**Target change in volume per atom in boron-doped crystals: candidate search**

Which of 11 boron-doped crystals has a change in volume per atom of 0.950 %, within 0.100 %? The change in volume per atom is calculated with MACE-MPA-0 in MACE 0.3.16 for one candidate at a time.

Previously calculated distances to the site's neighbours of the candidates are as follows.

```
candidate  crystal structure                                                            defect  mean distance to neighbours (Å)
C                   I4_1/amd  B-doped, −1% biaxial strain in the (001) plane, cell of 32 atoms                            1.586
ZrHfN2                    Pm                                         B-doped, cell of 24 atoms                            2.309
HfTiCN                  P4mm                                         B-doped, cell of 32 atoms                            2.240
Ti6AlSiC4              P-6m2                                         B-doped, cell of 48 atoms                            2.191
Zr3HfN4                Pm-3m                                         B-doped, cell of 32 atoms                            2.327
Nb2CN                  P-6m2                                         B-doped, cell of 48 atoms                            2.293
ZnSnO3                   R-3                                         B-doped, cell of 40 atoms                            2.213
NaBeAs              P6_3/mmc                                         B-doped, cell of 24 atoms                            2.112
Si5Ge6Sn                P3m1                                         B-doped, cell of 48 atoms                            2.184
Al2GaN3                   R3                                         B-doped, cell of 48 atoms                            1.670
WSiC2                   P3m1                                         B-doped, cell of 36 atoms                            1.960
```

Earlier results for boron-doped crystals show that those with a larger distance to the site's neighbours mostly have a larger change in volume per atom. This guides the choice of candidates. Starting with B-doped Si5Ge6Sn, the calculation gives -1.476 %. Below target. B-doped Zr3HfN4, whose distance to the site's neighbours is larger at 2.327 Å, gives 0.900 %. This is the crystal that was sought. The search ends.